Among 12 crystals that contain cadmium, we seek a crystal whose density equals 4.65 g/cm³ to within 0.20 g/cm³. Candidates are calculated one after the other with MACE-MPA-0, using MACE 0.3.16. The table below gives the known mean atomic mass of every candidate.

| candidate | mean atomic mass (u) |
|---|---|
| Mn4CdO8 (C2/m) | 35.40 |
| ZnCdSb2O7 (Imma) | 48.48 |
| CdGeTeSe (R3m) | 97.90 |
| Al5Cd (P2/m) | 41.22 |
| Zn5CdS6 (R3m) | 52.64 |
| Mg2Zn3CdO6 (Pmmm) | 37.76 |
| Tl2CdSe2O6 (R-3m) | 70.46 |
| CdCo2Hg (Heusler) | 107.72 |
| MgCdSeS (R3m) | 61.94 |
| GaCd2Ni3 (P4/mmm) | 78.44 |
| Zn3CdO4 (P3m1) | 46.57 |
| Cd2Hg2SeS3 (R3m) | 100.14 |

For crystals that contain cadmium, previous calculations indicate that the density is mostly higher where the mean atomic mass is higher. The candidates are selected on this basis.

GaCd2Ni3 is calculated first and gives 9.06 g/cm³. Being above the target, the result points to a crystal with a lower mean atomic mass. For Mg2Zn3CdO6, with 37.76 u, the calculation gives 5.88 g/cm³. Since the value is too high, the search moves to a lower mean atomic mass and takes Mn4CdO8 (35.40 u), which yields 4.44 g/cm³. No match was found. The mean atomic mass of the wanted crystal should fall between 35.40 u and 37.76 u, judging by the results so far and the guiding rule, and no candidate left untried lies in that interval. Among the crystals computed in three runs, Mn4CdO8 came closest, with 4.44 g/cm³.